Band gap across crystals that contain indium: a targeted search

Aim: to find which of 14 crystals that contain indium has a band gap of 1.24 eV, within 0.09 eV. The band gap is calculated with PBE in SIESTA, one candidate at a time. No relaxation was performed at this stage. The structures had already been relaxed with PBEsol. Already available for all candidates is the mean atomic mass, tabulated below.

| candidate | mean atomic mass (u) |
|---|---|
| ZnIn4NiO8 (F-43m) | 50.81 |
| GaInO3 (Cm) | 46.51 |
| Zn3In2O6 (R3m) | 47.43 |
| In2SbAs (F-43m) | 106.58 |
| In3Ag3AuSb (Pmm2) | 123.35 |
| Sc3Al3InN7 (I4mm) | 30.62 |
| Ga3In3WO12 (R3) | 48.92 |
| InAg2Sn (P2/m) | 112.32 |
| AlIn3O6 (Cm) | 46.74 |
| InAlN2 (P4/mmm) | 42.45 |
| Sc2AlInO6 (Cm) | 32.77 |
| In5As2P3 (R3m) | 81.69 |
| InAuO (Cmme) | 109.26 |
| Y2ScInN4 (C2/m) | 49.20 |

Among crystals that contain indium, earlier calculations indicate that a higher mean atomic mass usually goes with a smaller band gap, and the search is guided accordingly.

The calculation of In2SbAs, as first candidate, yields 0.00 eV. Below target. Next: ZnIn4NiO8, lower mean atomic mass (50.81 u). Result: 0.00 eV. This is too low, so a crystal with a lower mean atomic mass is taken next: Sc2AlInO6, with 32.77 u. It gives 2.92 eV. Linear estimate from the last two results: a mean atomic mass of about 43.15 u. The closest candidate left is InAlN2, at 42.45 u, which gives 1.38 eV. The last two results, taken on a straight line, point to a mean atomic mass of about 43.33 u. The next candidate is therefore GaInO3 (46.51 u), giving 1.21 eV. This crystal meets the target of 1.24 eV, which concludes the search after five runs.